### Search among crystals that contain tungsten for a target formation energy

This section searches 14 crystals that contain tungsten for a formation energy of -0.2933 eV/atom, within 0.0700 eV/atom. Each candidate is calculated in turn with PBEsol in VASP 6.6.1.

The following table gives the volume per atom of each candidate. The values come from earlier calculations.

| candidate | structure | volume per atom (Å³) |
|---|---|---|
| WAsO4 | I4_1/a | 11.1 |
| Nb2WCN2 | P-6m2 | 10.6 |
| NbW2CN2 | Cm | 10.3 |
| WMo3N2 | Imm2 | 11.9 |
| WSiGe2O8 | Cmm2 | 9.7 |
| TiRu6W | P4/mmm | 13.9 |
| InWAs3 | R-3c | 21.3 |
| PtWMoSi3 | Amm2 | 14.1 |
| HfNb3WC5 | R3m | 11.1 |
| ReWTeS9 | P3m1 | 28.6 |
| CoNiPtW | Pmmm | 12.7 |
| TaAl10W | P312 | 15.6 |
| NbWSe4 | Cmmm | 21.8 |
| Nb2WCN2 | I4mm | 10.5 |

Among crystals that contain tungsten, a larger volume per atom mostly goes with a higher formation energy. The search uses this to pick candidates.

Candidate 1 is WAsO4, with a formation energy of -1.4399 eV/atom. This is below the target. The next crystal is NbWSe4, whose volume per atom of 21.8 Å³ is larger. It gives -0.3820 eV/atom. This result is too low. A crystal with a larger volume per atom is therefore next. This is ReWTeS9, with a volume per atom of 28.6 Å³. It gives 0.1964 eV/atom. The search ends without a match. The results so far place the wanted volume per atom between 21.8 Å³ and 28.6 Å³. None of the untried candidates has a volume per atom in that range. The closest result is that of NbWSe4, at -0.3820 eV/atom. The search used three runs in total.